## Tuning the mean nearest-neighbour distance of PtSe2 (CdI2 type) by biaxial strain in the (0001) plane

Calculations with LDA in the unnamed code serve to establish the biaxial strain in the (0001) plane at which PtSe2 (CdI2 type) attains a mean nearest-neighbour distance of 2.5138 Å, within 0.0020 Å. The available runs are restricted to the settings 0, +1, +2 and +3 %.

Starting at 0 %, the calculation returns 2.5009 Å. It is known that stretching a crystal usually moves its atoms apart. With the present value too low, the appropriate next setting is +1 %, and it gives 2.5092 Å. From the last two runs, a linear estimate puts the target at approximately +1.6 %. The next run is therefore at +2 %, the nearest setting available, and gives 2.5181 Å. The results for +1 % and +2 % enclose the target of 2.5138 Å, but both miss it by more than the tolerance, and no other setting lies between them. The best available result is 2.5181 Å, for +2 %. A linear estimate puts the target at about +1.5 %.